## Matching a target ionisation energy across films that contain arsenic

We search 15 films that contain arsenic for an ionisation energy of 5.769 eV within 0.050 eV, calculating each candidate separately with LAK in VASP. All structures use geometries that PBE relaxed beforehand. Earlier calculations give the band gap of each candidate, listed below.

```json
[
  {"candidate": "Mg2AsI(11-20)", "crystal structure": "R3m", "film": "4.4 Å", "band gap (eV)": 2.31},
  {"candidate": "In3Sb2As(100)", "crystal structure": "I-4m2", "film": "9.2 Å", "band gap (eV)": 0.90},
  {"candidate": "GaIn4Sb3As2(11-20)", "crystal structure": "R3m", "film": "9.0 Å", "band gap (eV)": 0.98},
  {"candidate": "In5Sb3As2(100)", "crystal structure": "I-4m2", "film": "6.9 Å", "band gap (eV)": 0.53},
  {"candidate": "In3AsP2(100)", "crystal structure": "I-4m2", "film": "8.5 Å", "band gap (eV)": 1.55},
  {"candidate": "AlGaIn2As4(010)", "crystal structure": "Cm", "film": "6.3 Å", "band gap (eV)": 0.83},
  {"candidate": "Al2GaAs2P(010)", "crystal structure": "Imm2", "film": "18.0 Å", "band gap (eV)": 1.66},
  {"candidate": "Al2AsP(11-20)", "crystal structure": "P3m1", "film": "9.9 Å", "band gap (eV)": 2.26},
  {"candidate": "Al3As2P(010)", "crystal structure": "Imm2", "film": "12.0 Å", "band gap (eV)": 1.69},
  {"candidate": "Al4InAs2P3(11-20)", "crystal structure": "R3m", "film": "4.0 Å", "band gap (eV)": 2.56},
  {"candidate": "AlBAs2(11-20)", "crystal structure": "–", "film": "9 Å, As at the surface", "band gap (eV)": 0.85},
  {"candidate": "RbAsF6(11-20)", "crystal structure": "R-3", "film": "11.7 Å", "band gap (eV)": 5.88},
  {"candidate": "Al3Ga3Bi2SbAs3(010)", "crystal structure": "Cm", "film": "6.4 Å", "band gap (eV)": 0.44},
  {"candidate": "Ga2In3As5(100)", "crystal structure": "I-4m2", "film": "6.4 Å", "band gap (eV)": 0.72},
  {"candidate": "Ga2SbAs(11-20)", "crystal structure": "P3m1", "film": "10.6 Å", "band gap (eV)": 1.08}
]
```

The search draws on a trend from earlier results: films that contain arsenic with a larger band gap mostly have a higher ionisation energy.

We start with AlBAs2(11-20), whose ionisation energy comes out as 5.200 eV. That is too low, so the next candidate has a larger band gap: In3AsP2(100), at 1.55 eV. It gives 5.435 eV. From a straight line through the last two points, the target lies at a band gap near 2.54 eV. The nearest remaining crystal, Al4InAs2P3(11-20) at 2.56 eV, returns 6.086 eV. A linear estimate from the last two results places the target near a band gap of 2.07 eV. The closest remaining candidate is Al2AsP(11-20), at 2.26 eV, which yields 5.892 eV. Since the value is too high, we move to a smaller band gap and calculate Al3As2P(010) (1.69 eV), which yields 5.792 eV. This crystal reaches the target of 5.769 eV within the tolerance, and the search stops.